### Finding the biaxial strain in the (001) plane that gives Ba2LaNbO6 (C2/m) a chosen band gap

The question here is at which biaxial strain in the (001) plane the band gap of Ba2LaNbO6 (C2/m) reaches 5.024 eV, within 0.010 eV. We answer it with HSE06@PBE calculations in GPAW. The crystal structures were relaxed beforehand with PBEsol, and these calculations start from those structures. The list of possible settings is short: -3.6, -2.4, -1.2 and 0 %. Nothing outside that list can be run.

Starting at −3.6 %, we get 4.832 eV.

Starting at the edge of the available settings gave a value below what we want. Nothing lies past that edge, so the search can only continue inward, with −2.4 %. That run gives 4.919 eV.

A straight line through the two most recent points crosses the target at about −1.0 %. Running at the nearest setting, −1.2 %, gives 4.989 eV.

The direction was right, the step was too small. So we continue to 0 % and get 5.031 eV.

That is within the tolerance of the target, so the search ends here.

Between the runs, we can interpolate: exactly 5.024 eV would come at about −0.20 %.